Biaxial strain in the (100) plane as a means of setting the mean nearest-neighbour distance of Ni3PdSi4 (Pm)

At which biaxial strain in the (100) plane does the mean nearest-neighbour distance of Ni3PdSi4 (Pm) attain 2.3360 Å, within a tolerance of 0.0008 Å? This question is addressed by PET-OMat-S calculations in UPET. The set of settings at which runs were possible comprises 0, +0.75, +1.5 and +2.25 % and no others.

We begin at 0 %, which gives 2.3205 Å. The value obtained so far is too low. Since stretching a crystal usually moves its atoms apart, the next run used +1.5 %, which gave 2.3306 Å. A straight line through the last two runs reaches the target at approximately +2.30 %. The nearest available setting, +2.25 %, gives 2.3358 Å. The result agrees with the target of 2.3360 Å within the tolerance, which concludes the search.